This section searches for the biaxial strain in the (10-10) plane that gives ZnTe (P6_422) a volume per atom of 25.889 Å³, with a tolerance of 0.060 Å³. All runs use MACE-MPA-0, as implemented in MACE. The available settings are limited to -3, -2, -1 and 0 %.

The search begins at 0 %, with a result of 26.574 Å³. The value so far is too high. Since stretching a crystal usually gives it more volume, the next setting is -1 %, which gives 26.288 Å³. A straight line through the last two runs reaches the target at about -2.4 %. The nearest available setting is -2 %, which gives 25.998 Å³. The target is not yet reached in this direction. At -3 %, further on, the value is 25.709 Å³. Between the adjacent settings -3 % and -2 % the result crosses 25.889 Å³, but neither run is within the tolerance. Of the two, -2 % comes closest with 25.998 Å³. Interpolating linearly, the target would be reached near -2.4 %.

The following table collects every run described above, ordered as they were carried out.

```json
[
  {"strain (%)": 0, "volume per atom (Å³)": 26.574},
  {"strain (%)": -1, "volume per atom (Å³)": 26.288},
  {"strain (%)": -2, "volume per atom (Å³)": 25.998},
  {"strain (%)": -3, "volume per atom (Å³)": 25.709}
]
```